The task in this entry is to find the biaxial strain in the (001) plane at which the minimum direct gap of NaLiH2 (P4/mmm) comes to 3.905 eV, with a tolerance of 0.006 eV. I use PBE in FLEUR. Before these calculations I relaxed the crystal structures with a different method, PBEsol. For this question I am restricted to runs at -2, -1, 0, +1 and +2 %.

Beginning with 0 %, I get 3.967 eV. This lies too high, but from one point I cannot tell which way the setting should move. A second run at +1 % gives 3.935 eV.

The linear estimate through the last two points is +1.9 %. Taking the nearest available setting, +2 %, I obtain 3.905 eV. This result lies close enough to 3.905 eV, and the search ends after three runs.